**Ga2In3As2P3 (Cm): the share of As replaced by Sb at which a target lattice parameter c is reached**

The lattice parameter c of Ga2In3As2P3 (Cm) is to be brought to 17.77 Å, within 0.03 Å, by choice of the share of As replaced by Sb. Runs at several settings are calculated with PBE in VASP 6.6.1. Runs may be carried out at 0, 25, 50, 75 and 100 %, and at no other settings.

First, 0 % is tried. This gives 17.18 Å. Too low a value was returned by the first run, made at an extreme setting. This left settings on a single side, of which 25 % was taken next. It gave 17.30 Å. Since the last step was in the right direction but too small, 50 % is calculated next, yielding 17.45 Å. The last step went the right way but not far enough, so 75 % is tried next. It gives 17.58 Å. The search is continued in the same direction, to 100 %. This gives 17.75 Å. Since the tolerance is satisfied, the search stops at this point, after five runs.